# A search over the biaxial strain in the (001) plane for a given effective hole mass of Li2SiO3 (Cmc2_1)

We wanted to find the biaxial strain in the (001) plane at which the effective hole mass of Li2SiO3 (Cmc2_1) came to 2.787 mₑ, within 0.050 mₑ, and answered this with r2SCAN calculations in VASP. Runs could be carried out only at -3.6, -2.4, -1.2 and 0 %, so the search was restricted to these settings.

The first run, at 0 %, gave 2.311 mₑ. With the first run at the end of the available range and its result too low, every remaining candidate lay on one side. We took −2.4 % next and obtained 2.674 mₑ. A straight line through the last two runs reached the target at about −3.1 %. The nearest available setting was −3.6 %, which gave 2.928 mₑ. We found that the target of 2.787 mₑ fell between the results for −3.6 % and −2.4 %, which were adjacent settings. Neither was within the tolerance. The best available setting was therefore −2.4 %, with 2.674 mₑ, and a straight line between the two results suggested about −2.9 %.

The runs, in the order in which they were made, were as follows.

| strain (%) | hole mass (mₑ) |
|---|---|
| 0 | 2.311 |
| −2.4 | 2.674 |
| −3.6 | 2.928 |